## Crystals of space group Pm that contain phosphorus screened for a given bulk modulus

Calculations with MACE-MPA-0 in MACE 0.3.16 were made, one candidate at a time, to find which of 14 crystals of space group Pm that contain phosphorus had a bulk modulus of 211.13 GPa within 7.00 GPa. The table below lists the formation energy of each candidate, taken from earlier calculations.

| candidate | formation energy (eV/atom) |
|---|---|
| Ga5InAs3P3 | -0.3558 |
| InB3Sb2P2 | 0.1546 |
| Al4SbPN2 | -0.6859 |
| AlGaInP3 | -0.4130 |
| Al2GaIn2As2P3 | -0.3747 |
| GaIn3Sb3P | -0.1271 |
| FeCo4W3P4 | -0.4733 |
| In3BiAsP | -0.0993 |
| Al2InBSb2AsP | -0.0062 |
| Al3InSb2P2 | -0.2817 |
| AlSb3As2P2 | -0.0010 |
| Fe3Co3AsP2 | -0.3986 |
| Ta2Nb2AsP3 | -0.8358 |
| In4As3P | -0.2494 |

Earlier results for crystals of space group Pm that contain phosphorus showed that those with a higher formation energy mostly had a lower bulk modulus. This guided the choice of candidates.

First, AlSb3As2P2 was calculated: 42.13 GPa. The value was below the target. A lower formation energy was needed, and Al4SbPN2, at -0.6859 eV/atom, gave 108.80 GPa. Too low, so the search moved to a lower formation energy, choosing Ta2Nb2AsP3 at -0.8358 eV/atom. It gave 209.66 GPa. That result was within the tolerance, and the search among the crystals ended with this one.